# Finding the biaxial strain in the (001) plane at which Hf2TiVO8 (C2/m) reaches a target volume per atom

At what biaxial strain in the (001) plane does Hf2TiVO8 (C2/m) reach a volume per atom of 11.63 Å³, within 0.01 Å³? Calculations with PET-OMat-S in UPET can answer that, as follows. The set of settings is fixed at -2.4, -1.6, -0.8 and 0 %, and runs outside that set are not possible.

I started at -1.6 %, which gives 11.47 Å³. So far the result is too low, and because stretching a crystal usually gives it more volume, the search moves to -0.8 %. That run gives 11.55 Å³. From a straight line through the two most recent results, the target should be at about 0.00 %. The run at 0 %, as close as possible to that, gives 11.63 Å³. This result is close enough to 11.63 Å³, and the search ends after three runs.